Searching crystals that contain germanium for a target effective hole mass

Target: an effective hole mass of 0.292 mₑ ± 0.060 mₑ, among 13 crystals that contain germanium. Each effective hole mass is calculated individually with r2SCAN in VASP. The table lists the minimum direct gap of each candidate, taken from earlier calculations.

| candidate | structure | minimum direct gap (eV) |
|---|---|---|
| Si7GeC8 | Pm | 2.53 |
| TiSi2GeO8 | Immm | 2.14 |
| Ge2Bi2Te3S2 | Cm | 0.81 |
| HfGe3O8 | P-42m | 2.55 |
| ZrGeO4 | P2_1/c | 3.17 |
| GeSnO4 | P2_1/c | 1.85 |
| Ba3GeSe4 | P4/mmm | 1.42 |
| Sc2Ge2Te3S2 | Cm | 0.89 |
| RbGeI3 | R3m | 1.03 |
| Hf2GeO6 | P-3m1 | 2.82 |
| YNbSiGeO8 | I-4m2 | 3.46 |
| GeSnTeS | R3m | 0.61 |
| Li2GeSe3 | Imm2 | 1.00 |

In earlier results for crystals that contain germanium, the effective hole mass is mostly larger where the minimum direct gap is larger. The search relies on this within these crystals.

1. Starting with HfGe3O8, we obtain an effective hole mass of 1.753 mₑ.
2. That is too high, so a crystal with a smaller minimum direct gap comes next: Sc2Ge2Te3S2, with a minimum direct gap of 0.89 eV. It gives 0.356 mₑ.
3. A linear estimate from the last two results points to a minimum direct gap near 0.81 eV. The closest remaining candidate is Ge2Bi2Te3S2, at 0.81 eV, with a result of 0.479 mₑ.
4. For Ge2Bi2Te3S2, the result moved the wrong way. The minimum direct gap is evidently not the only factor. Since the value is too high, we choose GeSnTeS, whose minimum direct gap is smaller at 0.61 eV. The result is 0.310 mₑ.

With this result, the sought crystal is found and the search is complete.